Using LDA in VASP, we searched for the biaxial strain in the (100) plane giving a minimum direct gap of 2.823 eV for Ge2SiN4 (I-42d), to within 0.005 eV. Before these calculations, the crystal structures were relaxed with r2SCAN. Only the settings -2.25, -1.5, -0.75 and 0 % were accessible to the calculations.

At 0 %, the first result was 2.777 eV. Because the first run, at an extreme setting, already gave a value that was too low, the search could only move in one direction. -1.5 % came next and gave 2.861 eV. A straight line through the last two runs reached the target at about -0.82 %. The nearest available setting was -0.75 %, which gave 2.824 eV. This met the target of 2.823 eV within the tolerance after three runs in total.